This protocol describes a search for the biaxial strain in the (0001) plane at which the density of LaY3O6 (R3) equals 5.653 g/cm³ within 0.009 g/cm³. All runs use PBEsol in VASP. Each run must use one of the settings -1.2, 0, +1.2 and +2.4 %. Other settings are not available.

At 0 %, the first calculation gives 5.599 g/cm³. Known from physics: stretching a crystal usually lowers its density. With the current value too low, the search moves to -1.2 % and obtains 5.657 g/cm³. The result is within the tolerance, which completes the search. In total we made two runs. An interpolation between the runs places the exact value of 5.653 g/cm³ at about -1.12 %.